The task for TiSiC2 (P3m1) is to find the biaxial strain in the (0001) plane that brings its minimum direct gap to 1.941 eV, within 0.008 eV, using G0W0@PBEsol calculations in VASP. Structures were relaxed beforehand with PBEsol. Available settings for the runs: -1.5, 0, +1.5 and +3 %, and no others.

The search starts at 0 %, which gives 1.844 eV. The value lies below the target. Since one run cannot tell which direction helps, a second is made at +1.5 %, with 1.898 eV. From the last two runs, a linear estimate gives roughly +2.7 %. The closest setting that can be run is +3 %, and it yields 1.946 eV. Close enough to 1.941 eV. Done after three runs.